The task is to find, among 9 selenium vacancies, a crystal with a defect formation energy of 3.270 eV, within 0.100 eV. Each candidate is calculated in turn with r2SCAN+D3(BJ) in the unnamed plane-wave code.

The table below lists the maximum shift of a host atom for every candidate, taken from earlier calculations.

| candidate | crystal structure | defect | max. shift of a host atom (Å) |
|---|---|---|---|
| Hf2SeS3 | P3m1 | Se vacancy, cell of 23 atoms | 0.032 |
| GeSeS | P-3m1 | Se vacancy, cell of 53 atoms | 0.232 |
| Ti2SeS3 | P3m1 | Se vacancy, cell of 23 atoms | 0.141 |
| WMoSe2S2 | P3m1 | Se vacancy (site 1 of 4), cell of 35 atoms | 0.050 |
| Sb2Se3 | Pnma | Se vacancy (2-fold site), cell of 39 atoms | 0.185 |
| Zn4CdTeSe4 | R3m | Se vacancy (site 1 of 4), cell of 29 atoms | 0.899 |
| WMo3Se8 | P-6m2 | Se vacancy (site 1 of 4), cell of 35 atoms | 0.092 |
| InSe | R3m | Se vacancy (site 2 of 2), cell of 27 atoms | 0.364 |
| Hf2TeSe2S | P3m1 | Se vacancy (site 1 of 2), cell of 23 atoms | 0.043 |

Earlier results for selenium vacancies show that those with a larger maximum shift of a host atom mostly have a lower defect formation energy. We use this to guide the choice.

Our first calculation is for the Se vacancy in InSe, and it gives a defect formation energy of 2.635 eV.

With the result below the target, the next choice is the Se vacancy in GeSeS, which has a smaller maximum shift of a host atom of 0.232 Å. Its result is 0.598 eV.

This time the rule of thumb fails: the Se vacancy in GeSeS takes us further from the target, which shows that the maximum shift of a host atom alone does not decide the outcome. We continue. With the result below the target, the next choice is the Se vacancy in Hf2SeS3, which has a smaller maximum shift of a host atom of 0.032 Å. Its result is 4.067 eV.

A straight line through the last two results puts the target at a maximum shift of a host atom of about 0.078 Å. Of the crystals left, the Se vacancy in WMo3Se8 comes nearest, at 0.092 Å, and gives 3.318 eV.

With this result within the tolerance, we have found our crystal after four runs in total.